Question: which of 11 crystals that contain cobalt reaches a maximum zone-centre phonon frequency without LO shift of 229 cm⁻¹, to within 20 cm⁻¹? Candidates are run one after another with rev-vdW-DF2 in VASP.

Earlier calculations have already provided the volume per atom for all candidates. They are:

| candidate | structure | volume per atom (Å³) |
|---|---|---|
| AlCo3C | Pm-3m | 10.154 |
| CoH2O2 | P-3m1 | 7.717 |
| CoNi | P4/mmm | 10.599 |
| CoBr2 | CdI2 type | 23.710 |
| CoCl2 | CdI2 type | 19.858 |
| CoN2 | CdI2 type | 8.449 |
| CoO2 | CdI2 type | 9.505 |
| CoCl2 | R-3m | 19.937 |
| FeCoTe2 | P-4m2 | 21.328 |
| CoTe2 | CdI2 type | 22.427 |
| CrCoS2Br2 | P2_1/m | 20.766 |

The choice is guided by earlier results for crystals that contain cobalt, where the maximum zone-centre phonon frequency without LO shift is mostly lower when the volume per atom is larger.

1. A first calculation for CoH2O2 gives a maximum zone-centre phonon frequency without LO shift of 3602 cm⁻¹.
2. That is too high, so next comes a crystal with a larger volume per atom: CoBr2, at 23.710 Å³. It gives 187 cm⁻¹.
3. Going by a linear estimate through the last two results, the target needs a volume per atom of about 23.513 Å³. Next is CoTe2, closest at 22.427 Å³, which gives 216 cm⁻¹.

This is the crystal the search was after, found after three runs.